### Finding the biaxial strain in the (001) plane that gives Zr3Hf2O10 (I4/mmm) the density we want

Which biaxial strain in the (001) plane gives Zr3Hf2O10 (I4/mmm) a density of 7.54 g/cm³, to within 0.01 g/cm³? We find out by calculating with SevenNet-l3i5 in SevenNet 0.13.0. The settings we can actually compute are 0, +0.75, +1.5 and +2.25 %, and that is the full list.

We start at 0 % and get 7.82 g/cm³.
Right now we are too high. Here the physics helps: stretching a crystal usually lowers its density. That points us to +0.75 %, which gives 7.73 g/cm³.
A straight line through our last two results says about +2.33 %. We pick +2.25 %, the setting nearest to it, and get 7.54 g/cm³.
That is within the tolerance, so we stop here after three runs.